For SnPbPF (Amm2), the aim is to find the pressure at which the Fermi velocity comes to 5.728 ×10⁵ m/s within 0.030 ×10⁵ m/s. Calculations with r2SCAN, carried out in VASP, settle the matter. The crystal structures used here had been relaxed beforehand with PBEsol. The search is confined to the settings 0, 1, 2 and 4 GPa, since these are the only ones at which a run can be made.

Starting at 0 GPa, one obtains 5.323 ×10⁵ m/s.

Since the first run used a boundary setting and fell short of the target, there was no choice about the direction in which to proceed. The following run, with 1 GPa, gave 5.572 ×10⁵ m/s.

Taking the last two results as lying on a straight line gives an estimate of about 1.6 GPa for the target. The closest setting available is 2 GPa, where the calculation gives 5.725 ×10⁵ m/s.

This meets the target 5.728 ×10⁵ m/s within the tolerance, which concludes the search after three runs.